**Search among films with (010) faces for a given minimum direct gap**

Among 15 films with (010) faces, we look for one with a minimum direct gap of 0.887 eV, to within 0.060 eV. Candidates are calculated one after another with PBE in VASP.

The table gives the mean nearest-neighbour distance of the candidates, taken from earlier calculations.

| candidate | crystal structure | film | mean nearest-neighbour distance (Å) |
|---|---|---|---|
| Al4SbAs3(010) | Cm | 10.4 Å | 2.490 |
| Ca4TeCI2(010) | C2/m | 8.3 Å | 2.662 |
| Si4SeO7(010) | – | 9 Å, Se at the surface | 1.643 |
| Li2ZrO3(010) | C2/c | 4.5 Å | 2.038 |
| YScInN3(010) | Imm2 | 9.5 Å | 2.279 |
| ZrTiO4(010) | P2_12_12 | 7.7 Å | 1.927 |
| Ti2N2O(010) | Cmc2_1 | 9.1 Å | 1.825 |
| In3AsP2(010) | Imm2 | 12.8 Å | 2.580 |
| AlGa2N3(010) | Imm2 | 4.8 Å | 1.871 |
| GaIn2Sb3(010) | Imm2 | 13.8 Å | 2.763 |
| AlIn2As3(010) | Cc | 12.8 Å | 2.536 |
| Ge2Sn2Te3Se(010) | Cm | 4.3 Å | 2.768 |
| BiSb3Te3Se3(010) | Cm | 4.2 Å | 2.681 |
| Zn2Hg3Te4Se(010) | Cm | 6.7 Å | 2.645 |
| NbVO5(010) | Cm | 7.5 Å | 1.739 |

Within films with (010) faces, earlier results show that candidates with a larger mean nearest-neighbour distance mostly have a smaller minimum direct gap. The next candidate is chosen accordingly.

1. For YScInN3(010), the first candidate, the calculated minimum direct gap is 1.427 eV.
2. To lower the result, Zn2Hg3Te4Se(010) is taken next, with a larger mean nearest-neighbour distance of 2.645 Å. It gives 0.995 eV.
3. Linear estimate: mean nearest-neighbour distance about 2.736 Å. Nearest remaining candidate: GaIn2Sb3(010), 2.763 Å. Result: 0.245 eV.
4. From the last two results, a straight line places the target near a mean nearest-neighbour distance of 2.662 Å. Nearest among those left: Ca4TeCI2(010) (2.662 Å). Result: 0.941 eV.

With 0.941 eV, Ca4TeCI2(010) fulfils the condition after four runs.